The task is to find, among 8 crystals of space group Amm2 that contain oxygen, a crystal with a band gap of 1.812 eV. The tolerance is 0.030 eV. The calculations use WC in SIESTA, one candidate at a time. The table below gives the formation energy for each candidate. These values come from earlier calculations.

```json
[
  {"candidate": "Ta2NbVO10", "formation energy (eV/atom)": -2.672},
  {"candidate": "Sr2HfTiO6", "formation energy (eV/atom)": -3.486},
  {"candidate": "KMg2Zn2AsO3", "formation energy (eV/atom)": -1.397},
  {"candidate": "Ba2HfTiO6", "formation energy (eV/atom)": -3.497},
  {"candidate": "BaCaZr2O6", "formation energy (eV/atom)": -3.448},
  {"candidate": "Ba2ZrTiO6", "formation energy (eV/atom)": -3.451},
  {"candidate": "KLaTi2O6", "formation energy (eV/atom)": -3.289},
  {"candidate": "HfTiPb2O6", "formation energy (eV/atom)": -2.591}
]
```

Within crystals of space group Amm2 that contain oxygen, crystals with a higher formation energy mostly show a smaller band gap. This comes from earlier results. It guides which candidate we try. The first crystal tried is Ba2ZrTiO6. The result is 2.201 eV. This result is too high. A crystal with a higher formation energy is tried next. That is KLaTi2O6, with a formation energy of −3.289 eV/atom. It gives 1.807 eV. The value meets the target of 1.812 eV. The search ends with this crystal.